Here we search for the share of Si replaced by Ge that gives SiC (zinc blende) a shear modulus of 164.98 GPa, with a tolerance of 2.00 GPa, by running r2SCAN calculations in VASP. Runs are available at 0, 25, 50, 75 and 100 % and at no other settings.

Our starting point is 75 %, which gives 169.38 GPa. Since the value is too high and one run gives no direction, we probe at 50 %. This gives 180.44 GPa. Since the value moved away from the target, we switch direction and run at 100 %, which gives 161.53 GPa. The search ends without a match. The settings 75 % and 100 % sit next to each other, and the target of 164.98 GPa falls between their results, yet both miss the tolerance. Of the two, 100 % comes closest with 161.53 GPa. If we draw a straight line between the two results, it meets the target at roughly 89 %.